# Reaching a wanted volume per atom in AlInCu2O4 (C2/m): a scan of the biaxial strain in the (001) plane

The question here is which biaxial strain in the (001) plane brings the volume per atom of AlInCu2O4 (C2/m) to 11.835 Å³ within 0.010 Å³. It is answered with PBEsol calculations in the unnamed plane-wave code. The choice is limited to -1, -0.5, 0, +0.5 and +1 %, because runs were possible only at these settings.

Starting at 0 % gives a value of 11.769 Å³. Up to this point the value was too low. It is known that stretching a crystal usually gives it more volume, so the search moved to +1 % and obtained 11.901 Å³. The last two runs give a linear estimate of about +0.50 %. The nearest setting to this is +0.5 %, where the result is 11.835 Å³. This is within the tolerance, so the search ended after three runs.